Si3Sn3N8 (Pm): adjusting strain along [001] under uniaxial stress to obtain a required volume per atom

This brief records a search for the strain along [001] under uniaxial stress that brings the volume per atom of Si3Sn3N8 (Pm) to 13.34 Å³, to within 0.01 Å³, using r2SCAN as implemented in VASP 6.6.1. Calculations are available only at the following settings: -1.6, -0.8, 0, +0.8 and +1.6 %.

A first calculation is made at 0 %, with the result 13.26 Å³.

At this stage the result is too low. It is known that stretching a crystal usually gives it more volume. The search therefore moves to +1.6 %, where the value is 13.34 Å³. With this result inside the tolerance, the search stops.